**Sifting through crystals that contain aluminium in pursuit of a given elastic constant C44**

We look for a crystal with an elastic constant C44 of 35 GPa, within 5 GPa, among 11 crystals that contain aluminium, calculating one candidate after another with PBEsol in VASP 6.6.1.

Here are the candidates alongside their formation energy, as found in earlier calculations.

| candidate | structure | formation energy (eV/atom) |
|---|---|---|
| TiAlIrRu | F-43m | −0.98 |
| Y2ScAlO6 | P4/mmm | −3.22 |
| Ca2NbAlO6 | Fm-3m | −3.09 |
| Al3P2N | P3m1 | −0.59 |
| Sc4AlN5 | I4/m | −1.87 |
| Al3NiRhRu | P4mm | −0.83 |
| Ga3AlN4 | P-43m | −0.84 |
| ZnAl2Te4 | I-4 | −0.40 |
| Al2Cu | CdI2 type | −0.10 |
| YScAl2N4 | R3m | −1.51 |
| AlIn4Sb5 | I-4m2 | −0.07 |

Previous results for crystals that contain aluminium suggest a useful rule: where the formation energy is higher, the elastic constant C44 is mostly lower. The search makes use of this.

We start with TiAlIrRu, which gives 140 GPa. The last result is too high. Going to a higher formation energy means AlIn4Sb5, with −0.07 eV/atom, and its result is 28 GPa. From the last two results, the linear estimate is a formation energy of about −0.13 eV/atom. Al2Cu comes nearest among those not yet tried, with −0.10 eV/atom, and gives 82 GPa. Here the search runs out of candidates. The guiding rule and the figures gathered over three runs suggest that the crystal in question ought to have a formation energy between −0.10 eV/atom and −0.07 eV/atom. None of the untried crystals falls within those bounds, however. The best result remains that of AlIn4Sb5, at 28 GPa.